Pressure as a means to set the mean nearest-neighbour distance of SrZrO3 (cubic perovskite)

This section finds the pressure at which SrZrO3 (cubic perovskite) has a mean nearest-neighbour distance of 2.2281 Å, within 0.0020 Å. The runs use PBE in VASP 6.6.1. Values can be obtained at 0, 2.5, 5 and 7.5 GPa, but not in between.

The search starts at 0 GPa. This gives 2.2604 Å. So far the value is too high. It is known that pressure usually brings the atoms closer together. The search therefore moves to 2.5 GPa, which gives 2.2485 Å.

A linear estimate from the last two runs puts the target near 6.8 GPa. The closest available setting is 7.5 GPa, which gives 2.2271 Å. This lies close enough to the target of 2.2281 Å. The search stops after three runs.